## Finding the biaxial strain in the (0001) plane that gives LaCuO2 (R-3m) a chosen volume per atom

This search looks for the biaxial strain in the (0001) plane that gives LaCuO2 (R-3m) a volume per atom of 17.95 Å³, to within 0.05 Å³. Each run is an r2SCAN+D3(BJ)-ATM+SOC calculation in the unnamed code. Runs can be made at -2.4, -1.2, 0, +1.2 and +2.4 % only.

A first calculation at −1.2 % yields 17.70 Å³.

So far the value was too low. The search moved to +1.2 % because stretching a crystal usually gives it more volume. This run gave 18.22 Å³.

A linear estimate from the last two runs puts the target near 0.0 %. The closest setting is 0 %, which gives 17.96 Å³.

This is close enough to the target. The search took three runs in all.